The aim is to find, among 10 crystals that contain tin, a crystal whose band gap is 2.896 eV to within 0.080 eV. The band gap was computed with PBEsol in SIESTA, one candidate at a time. All structures were taken from an earlier relaxation with r2SCAN.

We list below the mean atomic mass of all candidates, which is known beforehand.

<table>
<tr><th>candidate</th><th>mean atomic mass (u)</th></tr>
<tr><td>La2SnS2N2 (P-6m2)</td><td>69.8</td></tr>
<tr><td>Ca3HfSnO7 (I4mm)</td><td>44.1</td></tr>
<tr><td>Ge5SnC6 (Cm)</td><td>46.2</td></tr>
<tr><td>NaLaSn2O6 (Imm2)</td><td>49.5</td></tr>
<tr><td>Cu3Sn (P6_3/mmc)</td><td>77.3</td></tr>
<tr><td>CaAl2SnO6 (R32)</td><td>30.9</td></tr>
<tr><td>SrSnS2 (P2_1/c)</td><td>67.6</td></tr>
<tr><td>TiSnPb2O6 (P4/mmm)</td><td>67.7</td></tr>
<tr><td>LuAgSn (P-62m)</td><td>133.8</td></tr>
<tr><td>In2CdSnO6 (P-6m2)</td><td>55.7</td></tr>
</table>

The choice is guided by earlier results for crystals that contain tin: those with a higher mean atomic mass mostly have a smaller band gap. We started with La2SnS2N2, which gives 0.000 eV. Too low a value calls for a lower mean atomic mass. The next candidate is Ca3HfSnO7, at 44.1 u, and it gives 2.944 eV. With this result, the crystal is identified after two runs.